### Target minimum optical phonon frequency for NaScO2 (R-3m) through adjustment of the strain along [0001] under uniaxial stress

This section describes a search: at which strain along [0001] under uniaxial stress does the minimum optical phonon frequency of NaScO2 (R-3m) come to 191.21 cm⁻¹, within 2.00 cm⁻¹? The calculations were done with PET-MAD-S 1.6+D3(BJ), using UPET. Only the settings -2.4, -1.2, 0, +1.2 and +2.4 % can be computed, and the search is restricted to these values.

A first run at 0 % yields 183.06 cm⁻¹. Too low so far. We need a second point to see the trend, and a run at +1.2 % gives 175.00 cm⁻¹.

Following a straight line through the last two runs leads to roughly -1.2 %. The closest available setting, -1.2 %, yields 190.68 cm⁻¹. This is within the tolerance, so the search ends here.

The runs discussed above are listed in the table that follows, in the order they were performed.

```
strain (%)  min. optical phonon at Γ (cm⁻¹)
0                                    183.06
1.2                                  175.00
-1.2                                 190.68
```